### Finding the biaxial strain in the (010) plane at which AlAgSeS (Cc) reaches a given volume per atom

We searched for the biaxial strain in the (010) plane that brings the volume per atom of AlAgSeS (Cc) to 23.356 Å³ within 0.040 Å³, using MACE-MPA-0 in MACE. The possible settings are -1.5, -0.75, 0, +0.75 and +1.5 %, and no others.

The run at 0 % comes first and gives 23.606 Å³. The value so far is too high. Since stretching a crystal usually gives it more volume, the next setting is -0.75 %, which gives 23.427 Å³. Still short of the target after the last step, we go further to -1.5 %, which yields 23.251 Å³. No setting meets the target. -1.5 % and -0.75 % are neighbouring settings whose results bracket 23.356 Å³, but neither is within tolerance. The closest is -0.75 %, with 23.427 Å³, and a straight line between the two reaches the target at about -1.05 %.